**Finding the share of Sn replaced by Sb that gives Si3GeSn4 (Pm) a wanted lattice parameter a**

At which share of Sn replaced by Sb does the lattice parameter a of Si3GeSn4 (Pm) reach 7.5554 Å, within 0.0100 Å? This is answered with PBE calculations in VASP. Only the following settings can be run: 0, 6.25, 12.5 and 25 %.

We start at 6.25 % and obtain 7.5010 Å.

That is lower than wanted, but from one run the direction is unclear. A run at 12.5 % gives 7.5611 Å.

With this, the target 7.5554 Å is met within the tolerance. The search is complete.